The Debye temperature of crystals of space group R-3m: a screening for a specified value

Among 16 crystals of space group R-3m, a crystal with a Debye temperature of 275.5 K, within 30.0 K, is sought. Candidates are calculated one after another with PBEsol, using VASP.

The mean nearest-neighbour distance of each candidate is known from earlier calculations and is listed below.

| candidate | mean nearest-neighbour distance (Å) |
|---|---|
| Mg2Al3GaO8 | 1.93 |
| B6Sb | 1.81 |
| Zn2Al3GaO8 | 1.93 |
| Cs2Cd2I3Br3 | 3.07 |
| Ga2TeS | 2.71 |
| RbBiTe2 | 3.26 |
| NaAgBr2 | 2.88 |
| K4SeS | 3.20 |
| GaIn3H12 | 1.84 |
| RbBiS2 | 2.95 |
| MoB3 | 1.87 |
| Ca2PBr | 2.89 |
| Pb2SeS | 2.98 |
| K5ICl4 | 3.17 |
| AgPt | 2.78 |
| AgSbTe2 | 2.97 |

Earlier results show a trend for crystals of space group R-3m: those with a larger mean nearest-neighbour distance mostly have a lower Debye temperature. Candidates are chosen with this in mind.

For Pb2SeS, the first candidate, the result is 218.0 K. As the value is too low, a candidate with a smaller mean nearest-neighbour distance is selected, namely NaAgBr2, with 2.88 Å. Its result is 171.4 K. Against the expected tendency, NaAgBr2 takes the result further from the target. The mean nearest-neighbour distance evidently does not determine the outcome alone, and the search goes on. To bring the result up, a candidate with a smaller mean nearest-neighbour distance is needed. The next calculation is for AgPt, with a mean nearest-neighbour distance of 2.78 Å, and gives 271.2 K. With this result inside the tolerance, the search identifies this crystal as the one sought.